## Selecting from crystals of two elements by density

Which of 11 crystals of two elements has a density within 0.100 g/cm³ of 3.161 g/cm³? Candidates are calculated one by one with PBE+D4 in the unnamed code. For each candidate, the mean atomic mass is available in advance:

| candidate | mean atomic mass (u) |
|---|---|
| Na2Te (P6_3/mmc) | 58 |
| Na2O (P6_3/mmc) | 21 |
| As2Se3 (C2/m) | 77 |
| GaSe (P6_3mc) | 74 |
| SiO2 (P4_2/mnm) | 20 |
| Ag2O (CdI2 type) | 77 |
| Na2S (P6_3/mmc) | 26 |
| SrCl2 (fluorite) | 53 |
| Na2Se (P6_3/mmc) | 42 |
| Sb2Se3 (Pnma) | 96 |
| InP (wurtzite) | 73 |

For crystals of two elements, earlier results link a higher mean atomic mass with a higher density in most cases. Candidates are picked on that basis.

The search starts with Na2Te, which gives 3.521 g/cm³.

To bring the value down, SrCl2 is calculated next, with a lower mean atomic mass of 53 u. It yields 3.112 g/cm³.

The result matches the target of 3.161 g/cm³ within the tolerance, so this crystal is the one sought.